The goal is a density of 7.561 g/cm³ for NiSe (NiAs type), give or take 0.010 g/cm³. The question is what biaxial strain in the (11-20) plane gets there. We use PET-MAD-S 1.6 calculations in UPET 0.3.1 to find out. Runs were possible at a fixed set of settings only. These were -2, -1, 0, +1 and +2 %.

At −2 %, the calculation gives 7.677 g/cm³. The search tries −1 % next and gets 7.618 g/cm³. The reason for this choice is simple. The value was too high, and stretching a crystal usually lowers its density. Fitting a straight line to the last two runs gives about 0.0 %. So the next run is at 0 %. It gives 7.565 g/cm³. That meets the target of 7.561 g/cm³, so the search is over.